### Searching crystals that contain selenium for a chosen formation energy

Among 16 crystals that contain selenium, which one has a formation energy of -0.253 eV/atom (within 0.030 eV/atom)? We compute candidates singly with LDA in CP2K.

Earlier calculations give the mean nearest-neighbour distance of each candidate, as the following table lists.

```
candidate   structure  mean nearest-neighbour distance (Å)
Hg2SeS             Cm                               2.5548
Zn5TeSeS3        Imm2                               2.3652
ZnSe3N           C2/m                               2.0150
Sb2Se3           C2/m                               2.6558
Ga4Te2SeS        P3m1                               2.4651
GeSb2Se4        I-4m2                               2.7726
In5CuSe8        P-42m                               2.5139
Zn3CdSe4        P-4m2                               2.4480
GeSnSeS           R3m                               2.6917
Bi2TeSe2         R-3m                               2.9350
ZnCdSeS          Pmm2                               2.4006
Zn5TeSe4        I-4m2                               2.4459
Zn2Hg2SeS3       P3m1                               2.3844
ZnSe2        P6_3/mmc                               2.5600
In2CuBiSe2      I-4m2                               2.5651
MgAl2Se2S2       R-3m                               2.2917
```

Earlier results for crystals that contain selenium show that those with a larger mean nearest-neighbour distance mostly have a higher formation energy. We use this to guide the choice.

The first candidate is Zn2Hg2SeS3, and its formation energy comes out as -0.516 eV/atom.

The value lies below the target, so the next candidate has a larger mean nearest-neighbour distance: Hg2SeS at 2.5548 Å, giving -0.228 eV/atom.

The result satisfies the target -0.253 eV/atom, so the search ends here. It takes two runs.